Finding the biaxial strain in the (001) plane that gives ZrO2 (P2_1/c) a target mean nearest-neighbour distance

This section searches for the biaxial strain in the (001) plane at which ZrO2 (P2_1/c) has a mean nearest-neighbour distance of 2.078 Å, within 0.003 Å. The runs use PET-OMat-S in UPET. At present, the runs are limited to -2, -1, 0, +1 and +2 %.

A first calculation at +2 % yields 2.130 Å.

It is known that stretching a crystal usually moves its atoms apart. With the current value too high, the next setting is 0 %, and it gives 2.098 Å.

The last two runs, joined by a straight line, point to about −1.2 %. The nearest setting available is −1 %, and it gives 2.083 Å.

Moving the same way, only further, the next run is at −2 % and gives 2.069 Å.

Although the target of 2.078 Å lies between the results for −2 % and −1 %, no available setting reaches it within the tolerance. These two settings are neighbours. The closest result belongs to −1 %, at 2.083 Å, and interpolating linearly gives about −1.4 % for the target.